# Crystals of space group Pmmm: locating a crystal with a prescribed effective electron mass

From 10 crystals of space group Pmmm, a crystal with an effective electron mass of 0.623 mₑ, within 0.020 mₑ, was sought. Each candidate was calculated individually with PBEsol in VASP. For each candidate, the band gap was already available from earlier calculations and is listed here.

| candidate | band gap (eV) |
|---|---|
| KAlAgF5 | 3.073 |
| BaSrZrPbO6 | 1.646 |
| Hf2SiGeO8 | 1.635 |
| KZr2AlO6 | 2.143 |
| Y3ScIn2N6 | 0.381 |
| Cs2SnPbBr3Cl3 | 0.833 |
| Ca6As2Br3Cl3 | 1.524 |
| ScInN2 | 1.092 |
| HfSiGeSnO8 | 1.409 |
| YSc2InN4 | 0.606 |

Candidates were selected using the trend found earlier for crystals of space group Pmmm: a larger band gap mostly came with a larger effective electron mass.

Starting with HfSiGeSnO8, we obtained 0.314 mₑ. The value was below the target. A crystal with a larger band gap, KAlAgF5 at 3.073 eV, was calculated next and yielded 0.645 mₑ. Since the value exceeded the target, the next candidate had a smaller band gap. This was KZr2AlO6 (2.143 eV), which gave 0.611 mₑ. This value agreed with the target of 0.623 mₑ within the tolerance, and the crystal was taken as the one sought.